The aim is to find the pressure at which the density of GaInSb2 (R3m) reaches 5.841 g/cm³, within 0.040 g/cm³. This is determined with PBEsol calculations in VASP. Runs are available at 0, 2, 4 and 8 GPa and at no intermediate or further settings.

The run at 0 GPa is the first and gives 5.623 g/cm³. The result so far is too low. Since pressure raises the density, the next run used 2 GPa, which gave 5.850 g/cm³. Since this is close enough to 5.841 g/cm³, the search is complete.